GaGeSbSe4 (I-4m2): reaching a set lattice parameter c by adjusting pressure

My target is a lattice parameter c of 10.51 Å for GaGeSbSe4 (I-4m2), with a tolerance of 0.02 Å. I vary the pressure and calculate each setting with LDA in VASP 6.6.1. Runs are possible only at 0, 1.5, 3 and 6 GPa, so the answer has to come from these settings.

My first calculation was at 6 GPa. The result is 10.29 Å. The value so far was too low. Since pressure usually shortens the lattice parameters, I moved to 3 GPa, on the side this points to, and obtained 10.43 Å.

From a straight line through the two most recent points, the target should be near 1.3 GPa. Running at 1.5 GPa, the closest available setting, gives 10.51 Å. This is within the tolerance, so I stopped the search after three runs.